Which of 14 crystals that contain tantalum has a mean nearest-neighbour distance of 2.023 Å, within 0.030 Å? We calculate the mean nearest-neighbour distance candidate by candidate with LDA in SIESTA 5.4.2. Each candidate comes with a known mean atomic mass, as listed here:

```
candidate          mean atomic mass (u)
K2TaSbO6 (P4/mmm)                    48
TaAlW5Mo (R3m)                      153
TaNb (CsCl type)                    137
Ta5MoC3N3 (P3m1)                     90
ScTaO4 (Pc)                          48
TaNbPdS6 (Cm)                        64
TaV3C4 (P-6m2)                       48
Y2TaNbO8 (P2)                        48
Ca2ScTaO6 (Fm-3m)                    40
TaVN2 (P-6)                          65
Ta3NbC4 (Pmmm)                       85
TaSn2S6 (P-3m1)                      68
Na3TaNb2O9 (Amm2)                    39
Ta2N (P-31m)                        125
```

For crystals that contain tantalum, earlier results link a higher mean atomic mass with a larger mean nearest-neighbour distance in most cases. The next choice relies on this.

1. The search opens with Ta3NbC4. Its mean nearest-neighbour distance is 2.204 Å.
2. This is too high, so we take a crystal with a lower mean atomic mass next: TaNbPdS6, whose mean atomic mass is 64 u. It gives 2.386 Å.
3. With TaNbPdS6 we move away from the target despite its mean atomic mass. We keep searching. Since the result is too high, we go to a lower mean atomic mass: Na3TaNb2O9, at 39 u, gives 2.034 Å.

The result lies within the tolerance. We take this crystal as the answer and end the search.